Which number of layers gives CdCl2 (R-3m) a band gap of 3.386 eV within 0.020 eV? Calculations with rev-vdW-DF2 in VASP 6.6.1 answer this. Only 1, 2, 3 and 5 layers can be used as settings for the runs.

A first calculation at 2 layers returns 3.613 eV. The value is above the target. To see the direction of change, the next run is at 3 layers, which gives 3.508 eV. The direction is right, so the search continues further, to 5 layers, and obtains 3.397 eV. This is within the tolerance, so the search ends after three runs.